# Screening crystals of three elements for a target elastic constant C12

The question is which of 12 crystals of three elements has an elastic constant C12 of 43 GPa, within 5 GPa. The elastic constant C12 is calculated for one candidate at a time with PET-OMat-S in UPET.

Values of mean nearest-neighbour distance known from earlier calculations are listed below for each candidate:

| candidate | structure | mean nearest-neighbour distance (Å) |
|---|---|---|
| ThBiTe | P4/nmm | 3.261 |
| Ta2WN3 | P-6 | 2.079 |
| Nb2Al3Ni | P6_3/mmc | 2.580 |
| Ni6SiTe2 | I4mm | 2.468 |
| Nb3V3Ru2 | R3m | 2.661 |
| Al2CoNi | I4/mmm | 2.468 |
| Au3Pd3Sn2 | R3m | 2.816 |
| GaIn4Sb5 | R3m | 2.819 |
| Co2NiCu3 | P-3m1 | 2.429 |
| Li6SeS2 | I4/mmm | 2.498 |
| CoMoSi4 | R-3m | 2.327 |
| ZrSi2N3 | P-3m1 | 2.011 |

The choice was guided by a trend seen in earlier results for crystals of three elements: a larger mean nearest-neighbour distance mostly comes with a lower elastic constant C12.

Starting with Co2NiCu3, a value of 126 GPa is found. Too high a value is obtained, so the search moves to a larger mean nearest-neighbour distance. GaIn4Sb5, at 2.819 Å, gives 28 GPa. A linear estimate from the last two results places the target near a mean nearest-neighbour distance of 2.759 Å. The closest remaining candidate is Au3Pd3Sn2, at 2.816 Å, which gives 108 GPa. No crystal meeting the criterion was identified in three runs. The required mean nearest-neighbour distance is estimated to lie between 2.816 Å and 2.819 Å, judging from the results obtained and the rule followed in the search. None of the candidates not yet computed has a value in that range. The best result was recorded for GaIn4Sb5: 28 GPa.